The search looks among 15 crystals that contain magnesium for one with a bulk modulus of 41.94 GPa, to within 5.00 GPa. Candidates are calculated one after the other with MACE-MPA-0 in MACE. Earlier calculations give the formation energy of each candidate, as listed below.

| candidate | formation energy (eV/atom) |
|---|---|
| Mg2Cd2SiGeO8 (Imm2) | −2.133 |
| MgCdSe2 (I-42d) | −0.944 |
| Sr2MgNb2PbO9 (P-3m1) | −2.742 |
| Mg4SiGeO8 (P3m1) | −2.667 |
| Mg7Mn (Fm-3m) | 0.102 |
| Mg4ZnO5 (I4/mmm) | −2.554 |
| MgTiO3 (C2/c) | −3.033 |
| MgZn3O4 (Pm-3m) | −1.790 |
| MgAg2SiS4 (P1) | −0.633 |
| Mg4CdHgAs4 (Pm) | −0.367 |
| Mg3HgO4 (Cm) | −2.119 |
| Y2Mg3As4 (P-43m) | −0.700 |
| MgZnCd2S4 (P3m1) | −0.862 |
| Mg3Cd4O7 (R3m) | −1.781 |
| MgZn5O6 (P3m1) | −1.771 |

The choice is guided by a trend seen in earlier results for crystals that contain magnesium: those with a higher formation energy mostly show a lower bulk modulus. The calculation for Mg4ZnO5, the first candidate, gives 153.16 GPa. Since the value is too high, the search turns to a higher formation energy, choosing Mg7Mn (0.102 eV/atom). It gives 43.38 GPa. With this result the target is met, and the search among the crystals is complete.